The target is a formation energy of −2.4094 eV/atom for Hf3GeO8 (C2/m), within 0.0300 eV/atom, and the variable to adjust is the share of Hf replaced by Si. Each run was a calculation with PBE in GPAW. In practice, runs were possible at the following settings and no others: 0, 33.3, 66.7 and 100 %.

I started at 100 %, which gives −2.2809 eV/atom. The first run used the setting at one end of the available range, and the value it gave was too high. This meant that only the settings on one side of it were left to try, so the next run used 33.3 %, which gave −2.6502 eV/atom. A linear estimate from the last two runs puts the target at roughly 77 %, so the next run was at 66.7 %, the closest setting available. It gives −2.4220 eV/atom. This is within the tolerance, so the search ended here.